Finding the biaxial strain in the (0001) plane that gives SiGe (P-6m2) a target volume per atom

For SiGe (P-6m2), the goal is a volume per atom of 21.38 Å³ within 0.05 Å³, and Tersoff calculations in LAMMPS are used to find the biaxial strain in the (0001) plane that achieves it. Because the runs could be performed only at -1.6, -0.8, 0, +0.8 and +1.6 %, the search for the wanted value is restricted to these settings.

A first calculation at 0 % gives 21.28 Å³. The value so far was too low. Because stretching a crystal usually gives it more volume, the next run used +1.6 %, which gave 21.82 Å³. With the target bracketed by the runs at 0 % and +1.6 %, the next calculation at +0.8 % gives 21.55 Å³. Neither 0 % nor +0.8 % meets the target within the tolerance, even though these neighbouring settings give results on either side of 21.38 Å³. The smaller deviation belongs to 0 %, which gives 21.28 Å³, while a straight line between the two results reaches the target near +0.30 %.